We have 11 arsenic-doped crystals that contain phosphorus and want the one whose change in volume per atom is 0.76 %, give or take 0.04 %. Each candidate is calculated separately with PBE in VASP 6.6.1.

Previous calculations have already provided the distance to the site's neighbours of all candidates, as shown here:

| candidate | crystal structure | defect | mean distance to neighbours (Å) |
|---|---|---|---|
| AlGaIn4P6 | Pm | As-doped, cell of 24 atoms | 2.58 |
| CsMn2P2 | I4/mmm | As-doped, cell of 25 atoms | 2.39 |
| Ba3Zn3P2TeO14 | P321 | As-doped, cell of 46 atoms | 1.72 |
| SnP2O7 | P-1 | As-doped, cell of 40 atoms | 2.28 |
| Ga3In2P5 | Imm2 | As-doped, cell of 30 atoms | 2.49 |
| Al2GaBP4 | Pm | As-doped, cell of 32 atoms | 2.10 |
| In4SbP3 | P-43m | As-doped, cell of 32 atoms | 2.69 |
| AlGa2PN2 | Cm | As-doped, cell of 36 atoms | 2.33 |
| NbP | I4_1md | As-doped, −2% biaxial strain in the (001) plane, cell of 36 atoms | 2.57 |
| CuSi2P3 | P3m1 | As-doped, cell of 24 atoms | 2.43 |
| Zr2Ge2PCl | P4mm | As-doped, cell of 24 atoms | 2.76 |

Among arsenic-doped crystals that contain phosphorus, a larger distance to the site's neighbours has mostly gone together with a smaller change in volume per atom in earlier results, and we can use that to pick candidates.

Starting with As-doped CsMn2P2, the result is 0.87 %. That is too high, so the next candidate should have a larger distance to the site's neighbours: As-doped CuSi2P3, with 2.43 Å. It gives 1.38 %. Contrary to the rule of thumb, As-doped CuSi2P3 ends up further from the target, so other things besides the distance to the site's neighbours matter. We are above the target, so I chose As-doped In4SbP3, which has a larger distance to the site's neighbours (2.69 Å). The calculation gives 0.75 %. So this crystal is the one, found after three runs.